# In-plane stress of TiO2 (I4_1/amd) as a function of biaxial strain in the (001) plane

The target is an in-plane stress of 2.534 GPa for TiO2 (I4_1/amd), with a tolerance of 0.500 GPa. The setting varied is biaxial strain in the (001) plane, and each point is calculated with LDA in CP2K 2026.2. Only -1.6, -0.8, +0.8 and +1.6 % can be used as settings for the runs.

At −0.8 %, the first calculation yields −2.314 GPa. The value so far is too low. Since more stretching needs more tensile stress, the next run uses +1.6 %, which gives 5.067 GPa. By a linear estimate, the target lies at about +0.78 %. The next run uses +0.8 %, the nearest available, and gives 2.466 GPa. That matches the target of 2.534 GPa within the tolerance, and the search stops here.

The runs, in the order in which they were made:

| strain (%) | in-plane stress (GPa) |
|---|---|
| −0.8 | −2.314 |
| 1.6 | 5.067 |
| 0.8 | 2.466 |